Finding the biaxial strain in the (001) plane at which In2PO5 (P-1) reaches a target volume per atom

At which biaxial strain in the (001) plane does the volume per atom of In2PO5 (P-1) reach 12.315 Å³, within 0.010 Å³? Calculations with PBEsol in VASP are used to find it. The choice of setting is restricted to -1.5, -1, -0.5 and 0 %.

Starting at −1 % gives 12.386 Å³. The search moves to −1.5 %, because the value is too high and stretching a crystal usually gives it more volume. At −1.5 % the result is 12.310 Å³. That meets the target of 12.315 Å³. Search complete. Exactly 12.315 Å³ corresponds to roughly −1.467 %, interpolated between the runs.